Question: for which share of Al replaced by In is the entropy at 298 K of AlSb (zinc blende) equal to 41.8 J/(K·mol of atoms), within 0.6 J/(K·mol of atoms)? I settle it with calculations at the PBEsol level in VASP. The settings available to me are 0, 25, 50, 75 and 100 %, and nothing in between.

Starting at 100 %, I get 44.4 J/(K·mol of atoms). Starting from the extreme setting gave a value that is too high, so I move inward to 75 %. The result is 41.6 J/(K·mol of atoms).

The result lies within the tolerance, and I end the search. Interpolation between the runs places exactly 41.8 J/(K·mol of atoms) near 76.8 %.